## Which pressure gives YSe (rock salt) the wanted density

This entry looks for the pressure at which YSe (rock salt) has a density of 5.94 g/cm³, within 0.01 g/cm³. The runs use r2SCAN in VASP 6.6.1. The choice of setting is limited to 0, 1.5, 3 and 4.5 GPa.

The first calculation is done at 0 GPa. It gives 5.84 g/cm³.

The last result was too low. The choice of the next setting follows from the fact that pressure raises the density. That setting is 1.5 GPa. It yields 5.94 g/cm³. The result meets the target within the tolerance. No further runs are needed.